The task is to find, among 10 crystals of space group Pnma, one with a volume per atom of 11.99 Å³ within 0.50 Å³. Candidates are calculated one by one with PBEsol in VASP.

For each candidate, the mean atomic mass is already available:

| candidate | mean atomic mass (u) |
|---|---|
| Bi | 208.98 |
| PbF2 | 81.73 |
| Sn2S3 | 66.72 |
| BaZrS3 | 64.95 |
| SmScO3 | 48.66 |
| NiSi | 43.39 |
| ZrAs2 | 80.36 |
| YAlRh | 72.93 |
| ZrP2 | 51.06 |
| GdScO3 | 50.04 |

For crystals of space group Pnma, earlier results link a higher mean atomic mass to a larger volume per atom in most cases. The choice of the next candidate follows this trend.

1. First comes SmScO3. Its volume per atom is 12.50 Å³.
2. Since the value lies above the target, NiSi is chosen next for its lower mean atomic mass of 43.39 u. It yields 11.81 Å³.

This is the crystal that was looked for, and the search stops here.